The question here is which of 13 crystals that contain niobium has a volume per atom of 18.59 Å³, to within 0.30 Å³. I calculated the volume per atom of the candidates one after another with PBEsol, using the unnamed code.

The table below gives the known mean atomic mass of every candidate.

```
candidate   structure  mean atomic mass (u)
Nb2C        CdI2 type                 65.94
Ti2Ta3NbN6      P-6m2                 67.96
TaNb           P4/nmm                136.93
LaNbPb2S6        Pmm2                 83.86
HfNb2CN2        P-3m1                 67.39
NbVN2           P-62m                 42.97
TiNb2AlC2    P6_3/mmc                 47.45
NbPS             Immm                 51.98
ZrNbO4           C2/m                 41.35
Zr2Nb2ReW        C2/m                123.05
ZrNbC2         P4/nmm                 52.04
Ti2NbCN2       I4/mmm                 38.11
NbVBC             R3m                 41.67
```

For crystals that contain niobium, previous results indicate that the volume per atom is mostly larger when the mean atomic mass is higher. This guided my selection. I started the search with HfNb2CN2, whose volume per atom came out as 11.02 Å³. This is too low, so I turned to a crystal with a higher mean atomic mass: Zr2Nb2ReW, whose mean atomic mass is 123.05 u. It gave 18.57 Å³. This agrees with 18.59 Å³ within the tolerance, so no further candidates needed to be examined.